We search 8 crystals of space group C2/m for an energy of the first bright exciton of 5.848 eV, allowing 0.060 eV. The energy of the first bright exciton of each candidate is computed separately with HSE06+BSE in VASP 6.6.1. Before these calculations, all structures were relaxed with a different method, r2SCAN.

For every candidate, the mean atomic mass is known beforehand and given below.

```
candidate  mean atomic mass (u)
NbInO4                    45.29
Ta2O5                     63.13
Ba2Nb2O7                  52.04
Sc2Ge2O7                  31.56
Sc2Si2O7                  23.46
Al2O3                     20.39
Ca2Nb2O7                  34.36
YNbO4                     40.97
```

Candidates are chosen using a trend seen in earlier results for crystals of space group C2/m. Those with a higher mean atomic mass mostly show a lower energy of the first bright exciton.

We begin with Sc2Ge2O7, which gives 5.501 eV. The value is short of the target, so we pick Sc2Si2O7, whose mean atomic mass is lower at 23.46 u. The calculation gives 5.809 eV. That meets the target of 5.848 eV within the tolerance. The search ends here, after two runs.